My target is a maximum zone-centre phonon frequency without LO shift of 804.92 cm⁻¹ for MgGeN2 (R3m), with a tolerance of 1.00 cm⁻¹. I vary the biaxial strain in the (0001) plane and calculate each setting with PBEsol in VASP. I have set up calculations at -0.75, 0, +0.75 and +1.5 % only. Settings between these values are not possible.

At 0 % I get 820.21 cm⁻¹. That is too high, but from one run I cannot yet say which way the setting should change. A second run at -0.75 % gives 827.84 cm⁻¹. A straight line through the last two runs reaches the target at about +1.50 %. The nearest available setting is +1.5 %, which gives 804.62 cm⁻¹. This is within the tolerance, so I stopped the search after three runs.

The runs described in this report are summarised below in the order they were made.

```
strain (%)	max. phonon at Γ, no LO shift (cm⁻¹)
0	820.21
-0.75	827.84
1.5	804.62
```